### Picking a crystal from the crystals of the CsCl type by its maximum zone-centre phonon frequency without LO shift

I am searching 9 crystals of the CsCl type for a maximum zone-centre phonon frequency without LO shift of 208.29 cm⁻¹, within 6.00 cm⁻¹, calculating one candidate at a time with PET-MAD-S 1.6 in UPET.

I list the known mean atomic mass of every candidate here:

| candidate | mean atomic mass (u) |
|---|---|
| MgZn | 44.84 |
| CsI | 129.91 |
| ZnPd | 85.90 |
| CaHg | 120.33 |
| GaRu | 85.40 |
| GaNi | 64.21 |
| CsCl | 84.18 |
| CsBr | 106.41 |
| GaIr | 130.97 |

Previous results for crystals of the CsCl type link a higher mean atomic mass with a lower maximum zone-centre phonon frequency without LO shift in most cases, and I choose the next candidate with that in mind.

1. For CsI, the first candidate, the result is 58.46 cm⁻¹.
2. That falls short, so I went to a lower mean atomic mass with GaNi (64.21 u): 213.42 cm⁻¹.

That matches 208.29 cm⁻¹ within tolerance, so I have my crystal.